Which of the crystals of 5 elements has the wanted elastic constant C12

Target: an elastic constant C12 of 38.55 GPa, within 4.00 GPa. Candidates: 11 crystals of 5 elements. Each is calculated in turn with SevenNet-l3i5+D3(BJ) in SevenNet 0.13.0. The formation energy of each candidate is known from earlier calculations. The table lists them.

| candidate | structure | formation energy (eV/atom) |
|---|---|---|
| Mg4Ti2SiGeO12 | R3 | -2.7394 |
| NaLiNbSbO6 | R3 | -2.0869 |
| KCdCClO3 | P-6m2 | -1.5565 |
| Y2AlGa3In2O12 | R3 | -2.3304 |
| ZrHfSiGeO8 | I-4m2 | -2.9044 |
| ZrHfSiGeO8 | I-4 | -2.8921 |
| BaGaBH2O3 | P6_3/m | -1.7376 |
| NbInSiGeO8 | I-4m2 | -2.1430 |
| ZrHfSn2Se2S6 | P3m1 | -1.0135 |
| LiTaNbAgO6 | R3 | -2.2085 |
| LiNbAgSbO6 | R3 | -1.7364 |

For crystals of 5 elements, earlier results indicate that the elastic constant C12 is mostly lower where the formation energy is higher. The search uses this to decide which candidate to try. The first candidate is KCdCClO3. Its elastic constant C12 is 56.64 GPa. Too high. Next is a crystal with a higher formation energy, ZrHfSn2Se2S6 at -1.0135 eV/atom. Result: 36.54 GPa. This is the crystal searched for. The search ends.